# Required biaxial strain in the (001) plane for a given mean nearest-neighbour distance of V2MoO8 (Cmm2)

Goal: find the biaxial strain in the (001) plane that brings the mean nearest-neighbour distance of V2MoO8 (Cmm2) to 1.749 Å within 0.002 Å, using PBEsol calculations in VASP. Runs are available only at -2, -1, 0, +1 and +2 %.

At 0 % the result is 1.731 Å. It is known that stretching a crystal usually moves its atoms apart. The value I have is too low, so I stepped to +1 % on the appropriate side and obtained 1.740 Å. The straight line through the last two results meets the target at about +2.0 %. At +2 %, the closest setting, the result is 1.748 Å. The result is within tolerance of the target, so no further runs are needed. Total: three runs.

The complete run log, in order of execution, is as follows.

| strain (%) | mean nearest-neighbour distance (Å) |
|---|---|
| 0 | 1.731 |
| 1 | 1.740 |
| 2 | 1.748 |